## Screening crystals that contain gallium by effective electron mass

Our aim is a crystal with an effective electron mass of 0.24 mₑ, within 0.02 mₑ, among 12 crystals that contain gallium. We calculate candidates one after the other with PW91 in VASP.

For each candidate, the band gap is already known from earlier calculations:

| candidate | band gap (eV) |
|---|---|
| GaN (zinc blende) | 1.56 |
| AlGaS3 (R3c) | 1.41 |
| AlGa2As3 (I-4m2) | 0.63 |
| SrLi3GaTe4 (P-43m) | 0.71 |
| Ga2InAsP2 (P3m1) | 0.37 |
| AlGa2P2N (Imm2) | 0.38 |
| AlGa2InS6 (R3) | 0.70 |
| Sc2GaInO6 (R3) | 3.08 |
| ScGaF6 (R-3) | 6.31 |
| Cs2Ga2SO3 (R-3m) | 1.90 |
| Sc2AlGaO6 (P-6m2) | 3.03 |
| GaAlN2 (P-4m2) | 2.68 |

Among crystals that contain gallium, a larger band gap mostly goes with a larger effective electron mass, according to earlier results. The search uses this to pick candidates.

1. We start with AlGa2P2N, which gives 0.11 mₑ.
2. To bring the value up, we take AlGaS3, a crystal with a larger band gap of 1.41 eV. The result is 0.16 mₑ.
3. By linear estimate from the last two results, the target lies near a band gap of 3.06 eV. The closest remaining candidate, Sc2GaInO6 at 3.08 eV, gives 0.43 mₑ.
4. The linear estimate through the last two points is a band gap of 1.90 eV. The nearest candidate still open is Cs2Ga2SO3, with 1.90 eV. The result is 0.22 mₑ.

The result identifies this crystal as the one sought, which completes the search.